## Screening crystals of space group R-3m that contain nitrogen by effective electron mass

Which of the 13 crystals of space group R-3m that contain nitrogen has an effective electron mass of 0.45 mₑ, within 0.02 mₑ, is found by calculating candidates in turn with PBEsol in VASP.

The following table lists the band gap of each candidate, known from earlier calculations.

```
candidate  band gap (eV)
KN3                 4.32
Al3NO3              4.11
Al4GaN5             3.18
Y2Ga3N5             1.23
NaSbN2              1.62
Y2Al3N5             0.52
AlBN2               2.66
Sr2BIN2             2.44
Y2In3N5             1.17
NaTaN2              1.23
Sc2GaInN4           1.63
YSc2Al2N5           0.32
CaCN2               3.51
```

Among crystals of space group R-3m that contain nitrogen, a larger band gap has mostly gone with a larger effective electron mass in earlier results. The search uses this as a guide. We start with KN3. The result is 1.09 mₑ. Too high. Next is a crystal with a smaller band gap, namely Y2In3N5 (1.17 eV), which gives 0.15 mₑ. Linear estimate: band gap about 2.18 eV. Nearest remaining candidate: Sr2BIN2, 2.44 eV. Result: 0.37 mₑ. A line through the last two points meets the target at a band gap of about 2.90 eV. AlBN2, with 2.66 eV, lies closest and yields 0.44 mₑ. The result is within the tolerance, so this is the crystal that was looked for.